At which pressure does Pb6TeSe2S3 (P4/mmm) have a mean nearest-neighbour distance of 2.9867 Å, within 0.0020 Å? The calculations below, done with PET-OMAD-S in UPET, answer this. The setup allows runs at 0, 0.5, 1 and 2 GPa and at no other settings.

I started at 0 GPa, which gives 3.0002 Å. The value so far is too high. Since pressure usually brings the atoms closer together, the next run was 1 GPa, which gave 2.9829 Å. The results at 0 GPa and 1 GPa bracket the target. At 0.5 GPa, between them, the value is 2.9915 Å. Between the neighbouring settings 0.5 GPa and 1 GPa, the result crosses 2.9867 Å, but neither one is within the tolerance. So no available setting meets the target. The closest result is 2.9829 Å, from 1 GPa. Linear interpolation puts 2.9867 Å at about 0.78 GPa.